Which of the crystals of four elements has the wanted effective hole mass

Which of 9 crystals of four elements has an effective hole mass of 0.69 mₑ, within 0.02 mₑ? The effective hole mass is calculated for one candidate at a time with revPBE+D3(BJ) in Quantum ESPRESSO. The structures were relaxed with PBEsol before these calculations. Earlier calculations provide the band gap of every candidate. The table shows them.

| candidate | structure | band gap (eV) |
|---|---|---|
| MgZn2Cd3O6 | C2 | 0.47 |
| Mg3Zn2HgO6 | C2 | 1.10 |
| AlGaInAs3 | P3m1 | 0.30 |
| Al3InSb3As | R3m | 0.60 |
| MgZn4CdO6 | C2 | 0.91 |
| Zn3Cd2SeS4 | R3m | 0.97 |
| AlGa2In3N6 | P31m | 0.66 |
| MgZnCd4O6 | C2 | 0.34 |
| Al4SbAs2P | P3m1 | 0.53 |

Among crystals of four elements, those with a larger band gap mostly have a larger effective hole mass. Earlier results show this. The search uses it.

First comes AlGa2In3N6, with an effective hole mass of 0.29 mₑ. That is too low. The next candidate has a larger band gap. It is Mg3Zn2HgO6, at 1.10 eV, and it gives 0.70 mₑ. This is the crystal that was sought. The search ends.